At which share of P replaced by As does the lattice parameter c of Al2PN (P3m1) come to 5.8872 Å, within 0.0080 Å? I settle this with PBEsol calculations in GPAW. My calculations are restricted to the settings 0, 33.3, 66.7 and 100 %, so I cannot evaluate any value in between.

My first calculation is at 0 %, with a result of 5.7829 Å. The first run, at the extreme end of the available settings, gave a result that was too low, so only the settings on one side of it remain. I continue with 66.7 %, which gives 5.8836 Å. This is within the tolerance, so I stop here.